Calculations with PET-MAD-S 1.6 in UPET were used to find the pressure at which the lattice parameter a of HfTa2NbN4 (Cmmm) came to 6.2569 Å, to within 0.0020 Å. Runs were available for 0, 1.5, 3, 4.5 and 6 GPa, and only for these.

A first run was made at 0 GPa. It gave 6.2789 Å. The value so far was too high. Because pressure usually shortens the lattice parameters, the next run used 1.5 GPa, which gave 6.2691 Å. A straight line through the last two runs reached the target at about 3.4 GPa. The nearest available setting was 3 GPa, which gave 6.2577 Å. The search ended here, since the result was within the tolerance.